The question addressed here is which of 9 crystals of two elements has a density of 4.873 g/cm³, within 0.100 g/cm³. The density is calculated for one candidate at a time with PBE in the unnamed code.

The mean atomic mass of each candidate is already known and is listed in the following table.

| candidate | mean atomic mass (u) |
|---|---|
| In5O (R-3m) | 98.35 |
| K3W2 (R-3m) | 96.99 |
| RbAg3 (Cu3Au type) | 102.27 |
| TaSi2 (C2) | 79.04 |
| AlN (NiAs type) | 20.49 |
| GaP (I4/mmm) | 50.35 |
| Cd2As (P6/mmm) | 99.91 |
| AlN2 (I4/mcm) | 18.33 |
| SiO2 (Immm) | 20.03 |

In crystals of two elements, a higher mean atomic mass has usually been associated with a higher density. This observation, limited to crystals of two elements, guides the order in which candidates are examined. The initial candidate, AlN, gives a value of 3.947 g/cm³. Since the value falls short of the target, the search turns to a crystal with a higher mean atomic mass, namely GaP (50.35 u). The result is 4.875 g/cm³. This crystal thus satisfies the condition of the search, which ends here.